Searching crystals that contain beryllium for a given mean nearest-neighbour distance

For 8 crystals that contain beryllium I look for a mean nearest-neighbour distance of 2.24 Å, allowing 0.01 Å. The mean nearest-neighbour distance is calculated in VASP 6.6.1 with revTPSS, one candidate after another. Known beforehand is the mean atomic mass of each candidate. It is listed here.

```
candidate           mean atomic mass (u)
BeS (zinc blende)                   20.5
BeTe (zinc blende)                  68.3
BeSe (zinc blende)                  44.0
BeSiAs2 (R3m)                       46.7
BeCo (CsCl type)                    34.0
BeNi (CsCl type)                    33.9
ZrBeSi (P6_3/mmc)                   42.8
BeCd4Te3Se2 (Cm)                    99.9
```

Among crystals that contain beryllium, a higher mean atomic mass has mostly gone with a larger mean nearest-neighbour distance in earlier results. I let this guide which candidate to try.

A first calculation, for ZrBeSi, gives a mean nearest-neighbour distance of 2.36 Å.

Since the result lies above the target, I choose a candidate with a lower mean atomic mass. It is BeS (20.5 u), and the result is 2.11 Å.

A straight line through the last two results puts the target at a mean atomic mass of about 32.1 u. Of the candidates left, BeNi comes nearest with 33.9 u, and it gives 2.24 Å.

The search is complete after three runs, since this is the crystal sought.